Target for Al4Ga2Sb3As3 (Pm): mean nearest-neighbour distance of 2.5068 Å, tolerance 0.0050 Å. The setting varied is share of As replaced by P. Calculations use PBEsol in the unnamed code. We can compute at 0, 33.3, 66.7 and 100 %, and at no setting in between.

Run 1: 33.3 %, result 2.4933 Å. The value is below target. To find the direction, a second run at 66.7 % gives 2.4740 Å. The last two runs put the target at about 10 % on a straight line. The closest setting, 0 %, gives 2.5187 Å. The search ends without a match. The target of 2.5068 Å falls between the results for 0 % and 33.3 %, two neighbouring settings, and both miss the tolerance. 0 % comes closest, with 2.5187 Å. Linear interpolation puts the target near 16 %.